Calculations with PBE, performed in the unnamed plane-wave code, are used to find the biaxial strain in the (0001) plane that brings the mean nearest-neighbour distance of CdHgTeS (R3m) to 2.62 Å within 0.01 Å. The settings accessible to the calculations are restricted to -3, -1.5, 0, +1.5 and +3 %.

Starting at -1.5 %, the calculation yields 2.64 Å. The last value was found to be too high. This points to the side of -3 %, because stretching a crystal usually moves its atoms apart, and a value of 2.62 Å was obtained with that setting. This is within the tolerance of the target, 2.62 Å, and the search was ended after two runs.